Which biaxial strain in the (0001) plane yields a density of 4.974 g/cm³ (within 0.010 g/cm³) for ZnCoSO (P3m1)? We answer with PBEsol calculations in VASP 6.6.1. Only -2.4, -1.2, 0, +1.2 and +2.4 % are available as settings for the runs.

A first run at 0 % returns 4.898 g/cm³. The current result is too low. We use the fact that stretching a crystal usually lowers its density and choose −1.2 % as the next setting. This run gives 4.973 g/cm³. With this run the target 4.974 g/cm³ is met within the tolerance. The search is complete after two runs.